**Determination of the pressure at which SrSnPb2 (P4/mmm) attains a specified mean nearest-neighbour distance**

Calculations with PET-MAD-S 1.6, carried out in UPET, were used to determine the pressure at which the mean nearest-neighbour distance of SrSnPb2 (P4/mmm) equals 3.470 Å within 0.002 Å. Results exist for the settings 0, 0.5, 1 and 1.5 GPa only. Intermediate settings were not computed.

A first calculation at 0.5 GPa gives 3.495 Å.

As pressure usually brings the atoms closer together, and the value obtained so far was too high, the search continued with 1.5 GPa. The result was 3.469 Å.

As the result falls within the tolerance, the search is complete.

By interpolation between runs, the setting for exactly 3.470 Å is about 1.462 GPa.